The search covers 12 crystals that contain zinc. The goal is an effective hole mass within 0.02 mₑ of 2.33 mₑ, computed with GLLB-SC in GPAW for one candidate after another. Before these calculations, the structures were relaxed with HSE06. Each candidate's minimum direct gap is already available from earlier calculations, as shown here.

```
candidate,structure,minimum direct gap (eV)
ZnCdPbSe3,P3m1,2.2
ZnHgPbSe3,P3m1,1.4
ZnS,P6_3mc,3.6
ZnSnP2,I-42d,1.7
ZnTe,P6_422,0.7
Mg2ZnCdTe4,Cm,2.5
MgZnPbSe3,P3m1,2.6
ZnTe,zinc blende,1.9
ZnSnAsP,I2_12_12_1,0.9
ZnTe,wurtzite,1.9
V2Zn2O7,C2/m,4.1
ZnBePbSe3,P3m1,1.8
```

Earlier results for crystals that contain zinc show that those with a larger minimum direct gap mostly have a larger effective hole mass. This guides the choice. The search starts with Mg2ZnCdTe4, which yields 0.44 mₑ. The result lies below the target. A crystal with a larger minimum direct gap comes next, ZnS (3.6 eV), and gives 0.45 mₑ. The last result is below the target, so V2Zn2O7 follows, whose minimum direct gap of 4.1 eV is larger. It yields 2.32 mₑ. The search ends with V2Zn2O7, which gives 2.32 mₑ.